The volume per atom of ZrHfCo4Si4 (C2/m) is to be brought to 13.239 Å³, within 0.010 Å³, by choosing the strain along [100] under uniaxial stress. Each run is a PBEsol calculation in GPAW. Calculations can only be run at the following settings: 0, +1, +2 and +3 %.

Starting at 0 %, the calculation gives 13.141 Å³. So far the result is too low, and stretching a crystal usually gives it more volume. This points to +2 %, where we obtain 13.264 Å³. With the target between the values at 0 % and +2 %, we take +1 % and find 13.201 Å³. Neither +1 % nor +2 % gives a result within the tolerance, although the target of 13.239 Å³ lies between them and no setting exists in between. The closest result is that of +2 %, namely 13.264 Å³. A straight line through the two results meets the target at about +1.6 %.

The runs described above are collected in the following table, in the order they were performed.

```json
[
  {"strain (%)": 0, "volume per atom (Å³)": 13.141},
  {"strain (%)": 2, "volume per atom (Å³)": 13.264},
  {"strain (%)": 1, "volume per atom (Å³)": 13.201}
]
```